At which biaxial strain in the (0001) plane does the maximum zone-centre phonon frequency without LO shift of La2SO2 (P-3m1) reach 401.40 cm⁻¹, within 0.60 cm⁻¹? We answer this with PBE calculations in VASP. Calculations are available only at -0.75, 0, +0.75 and +1.5 %.

The run at 0 % returns 393.15 cm⁻¹. Too low, but the trend is not yet known. A second run at +1.5 % yields 401.77 cm⁻¹. This is within tolerance of the target, and no further runs are needed. Between the runs, interpolation gives about +1.436 % for exactly 401.40 cm⁻¹.